Goal: find, among 11 nitrogen-doped crystals, a crystal with a substitution energy of 5.450 eV, within 0.300 eV. We run r2SCAN in the unnamed code on one candidate at a time. Let's start from what we have: the change in volume per atom of every candidate, known from earlier calculations.

```json
[
  {"candidate": "Ta2WMoC4", "crystal structure": "Amm2", "defect": "N-doped, cell of 24 atoms", "change in volume (%)": -0.5},
  {"candidate": "CdCu2SnS4", "crystal structure": "I-42m", "defect": "N-doped, cell of 32 atoms", "change in volume (%)": -2.7},
  {"candidate": "LaRh3B", "crystal structure": "Pm-3m", "defect": "N-doped, cell of 40 atoms", "change in volume (%)": -0.2},
  {"candidate": "La2MgHfO6", "crystal structure": "P2_1/c", "defect": "N-doped, cell of 40 atoms", "change in volume (%)": 0.5},
  {"candidate": "Mo2C", "crystal structure": "P-31m", "defect": "N-doped, cell of 27 atoms", "change in volume (%)": -0.3},
  {"candidate": "ZnGa2S4", "crystal structure": "I-4", "defect": "N-doped, cell of 35 atoms", "change in volume (%)": -1.7},
  {"candidate": "MgCu2O3", "crystal structure": "Pmmn", "defect": "N-doped, cell of 48 atoms", "change in volume (%)": -0.1},
  {"candidate": "Ba2ZrTiO6", "crystal structure": "Fm-3m", "defect": "N-doped, cell of 40 atoms", "change in volume (%)": 0.6},
  {"candidate": "Sc2C", "crystal structure": "CdI2 type", "defect": "N-doped, cell of 27 atoms", "change in volume (%)": -1.4},
  {"candidate": "SrRu2O6", "crystal structure": "P-31m", "defect": "N-doped, cell of 27 atoms", "change in volume (%)": 0.1},
  {"candidate": "Ag2O", "crystal structure": "Pn-3m", "defect": "N-doped, cell of 24 atoms", "change in volume (%)": -1.0}
]
```

Earlier results for nitrogen-doped crystals show that those with a larger change in volume per atom mostly have a higher substitution energy. We can use that to guide the choice. We begin with N-doped Ta2WMoC4 and get a substitution energy of -1.903 eV. Too low. Next is N-doped Ba2ZrTiO6, whose change in volume per atom is larger at 0.6 %, and it gives 5.668 eV. That's on target: N-doped Ba2ZrTiO6 gives 5.668 eV, and it took two runs in total.